# Looking among crystals of space group Immm for one with the wanted formation energy

Which of these 12 crystals of space group Immm has a formation energy of -1.300 eV/atom, within 0.100 eV/atom? To find out, I calculate the formation energy for one candidate at a time with PBEsol in VASP 6.6.1.

The table below lists the mean nearest-neighbour distance for each candidate, taken from earlier calculations.

```
candidate  mean nearest-neighbour distance (Å)
NiCu2Rh2                                 2.480
ZrHf2C3                                  2.305
Ti2NbC3                                  2.157
NaLi2F3                                  2.019
Ti2SiGeO8                                1.847
MoPb3O8                                  2.030
PdW2B2                                   2.070
YGa2N3                                   2.124
Hf2Ti5N7                                 2.122
Ti2NbN3                                  2.107
Zn2BeSe3                                 2.527
Ta2VN3                                   2.123
```

What helps here is that, for crystals of space group Immm, earlier results show a larger mean nearest-neighbour distance mostly going with a higher formation energy. I picked candidates on that basis.

Starting with Ti2SiGeO8, the result was -2.696 eV/atom.

Too low, so the search moved to a larger mean nearest-neighbour distance. The next candidate, YGa2N3 with 2.124 Å, gave -0.661 eV/atom.

A linear estimate from the last two results points to a mean nearest-neighbour distance of about 2.037 Å. I took MoPb3O8, the nearest of those left with 2.030 Å, and got -1.267 eV/atom.

That matches the target of -1.300 eV/atom within the tolerance, so this is the crystal I was looking for. It took three runs to find it.